The question here is which biaxial strain in the (001) plane gives MnAl (CsCl type) a volume per atom of 12.853 Å³, within 0.010 Å³. We calculate the volume per atom with SevenNet-l3i5, using SevenNet. Only the settings 0, +0.8, +1.6 and +2.4 % are open to us for calculations.

We start at 0 % and obtain 12.805 Å³.

The current value is too low, and stretching a crystal usually gives it more volume. The next setting is therefore +0.8 %. It returns 12.853 Å³.

The result falls within the tolerance, so no further run is needed.